Finding the strain along [001] under uniaxial stress that gives ZrHfO4 (P-4m2) the wanted band gap

Task: find the strain along [001] under uniaxial stress at which the band gap of ZrHfO4 (P-4m2) reaches 4.198 eV, within 0.020 eV. We answer this with PW91 calculations in FLEUR MaX-R8.1. The crystal structures were relaxed beforehand with another method, PBEsol. Only the settings -3, -2, -1 and 0 % can be used for the runs.

First we calculate at 0 %. This gives 4.271 eV. The first setting was at the edge of the range. Its result is too high. The remaining settings all lie on one side of it. Next comes -2 %, which gives 4.086 eV. We draw a straight line through the last two results. It meets the target at about -0.8 %. We run at -1 %, the closest setting we have, and get 4.202 eV. This is within the tolerance, so the search ends.